Calculations with rev-vdW-DF2 in VASP are used to find the pressure at which the band gap of AlBN2 (Pmmn) equals 3.17 eV to within 0.01 eV. Only 0, 2, 4 and 6 GPa are available as settings for the runs.

The first run, at 0 GPa, gives 3.39 eV.

Setting 4 GPa was chosen next. The first run, at the end of the available range, had given a value above the target, which leaves only settings on one side. The run with 4 GPa gives 3.34 eV.

The change was in the right direction but too small, so 6 GPa is run next and gives 3.17 eV.

This meets the target: at 6 GPa the value is 3.17 eV, after three runs.